The aim was to find which of 11 crystals of space group F-43m had a Fermi velocity of 9.70 ×10⁵ m/s, within 0.30 ×10⁵ m/s. The Fermi velocity was calculated for one candidate at a time with PBE in GPAW 26.7.0. Before the search, the volume per atom of each candidate was already known from earlier calculations:

\begin{tabular}{lr}
\hline
candidate & volume per atom (Å³) \\
\hline
MnGaNiSn & 16.20 \\
CoCuRePb & 15.32 \\
AlNiRuW & 13.65 \\
MnAlPtSn & 17.41 \\
CoNi2Ru & 11.99 \\
AlCoCuRu & 12.63 \\
NiAu2Sn & 17.49 \\
Ni2PdSn & 14.37 \\
Cu2AgPb & 17.77 \\
MnCoNi2 & 11.57 \\
Li2GaPd & 14.27 \\
\hline
\end{tabular}

In earlier results for crystals of space group F-43m, those with a larger volume per atom mostly also had a higher Fermi velocity, and this trend guided the search.

The first calculation, for CoNi2Ru, gave a Fermi velocity of 1.85 ×10⁵ m/s. This was too low, so a crystal with a larger volume per atom came next: Cu2AgPb, with a volume per atom of 17.77 Å³. It gave 10.20 ×10⁵ m/s. From the last two results, a straight line pointed to a volume per atom of about 17.42 Å³. The remaining crystal closest to this was MnAlPtSn, with 17.41 Å³. Its result was 3.01 ×10⁵ m/s. To raise the value, a larger volume per atom was needed. NiAu2Sn, with a volume per atom of 17.49 Å³, came next and gave 6.09 ×10⁵ m/s. The search ended without a match. Based on the results obtained and the rule that guided the search, the wanted crystal was expected to have a volume per atom between 17.49 Å³ and 17.77 Å³, but none of the untried candidates fell in that range. The closest result was that of Cu2AgPb, at 10.20 ×10⁵ m/s.